The question was which of 8 crystals of space group Pnma had a band gap of 4.18 eV, within 0.07 eV. We calculated the band gap one candidate at a time, with rev-vdW-DF2 in VASP.

We started from earlier results. The table gives the formation energy for each candidate.

| candidate | formation energy (eV/atom) |
|---|---|
| PbICl | -1.1399 |
| HgS | -0.1748 |
| SnICl | -1.0159 |
| GeF2 | -2.1696 |
| FeP | -0.6710 |
| MgGeO3 | -2.2606 |
| GeICl | -0.7806 |
| GePbO2 | -1.3006 |

We relied on a trend seen in crystals of space group Pnma. Where the formation energy was higher, the band gap was mostly smaller. The next candidate was picked on that basis.

A first calculation on HgS gave a band gap of 1.27 eV.

That was too low. So a crystal with a lower formation energy came next: GeF2, with -2.1696 eV/atom. It gave 4.14 eV.

This was the crystal we were looking for. The search stopped.